Selecting from crystals of three elements by transverse speed of sound

Among 15 crystals of three elements, which reaches a transverse speed of sound of 1.89 km/s to within 0.10 km/s? Calculations with the unnamed plane-wave code at the PBEsol level, one crystal at a time, decide it.

The mean nearest-neighbour distance of each candidate is known from earlier calculations and listed below.

\begin{tabular}{lrr}
\hline
candidate & structure & mean nearest-neighbour distance (Å) \\
\hline
In2HgTe4 & I-42m & 2.815 \\
Ti3Zn2W & P4/mmm & 2.696 \\
ZrV3N4 & Pm-3m & 2.114 \\
Y3Sc4N7 & R-3m & 2.300 \\
SrRhGe3 & I4mm & 2.594 \\
PdPtSi2 & Pmc2\_1 & 2.425 \\
ZrTaB2 & P4/mmm & 2.346 \\
InAlSb2 & I-42d & 2.705 \\
Hf3C2N & I4/mmm & 2.278 \\
Be5CdTe6 & P31m & 2.453 \\
AlWC2 & P-6m2 & 2.022 \\
YHfN2 & R-3m & 2.293 \\
Si9GeSn2 & P31m & 2.398 \\
ScInO3 & R32 & 2.093 \\
In2SeS & P4/mmm & 2.836 \\
\hline
\end{tabular}

The choice is guided by earlier results for crystals of three elements: where the mean nearest-neighbour distance is larger, the transverse speed of sound is mostly lower.

The first candidate is Be5CdTe6, with a transverse speed of sound of 2.48 km/s.

Since the value is too high, we pick SrRhGe3 with its larger mean nearest-neighbour distance (2.594 Å) and obtain 2.44 km/s.

Too high. Next is Ti3Zn2W, with the larger mean nearest-neighbour distance of 2.696 Å, giving 2.70 km/s.

Contrary to the rule of thumb, Ti3Zn2W moved the result away from the target. The mean nearest-neighbour distance alone does not decide, and the search continues. Since the value is too high, we pick In2SeS with its larger mean nearest-neighbour distance (2.836 Å) and obtain 1.84 km/s.

The result is within tolerance, so this is the crystal sought, and the search ends after four runs.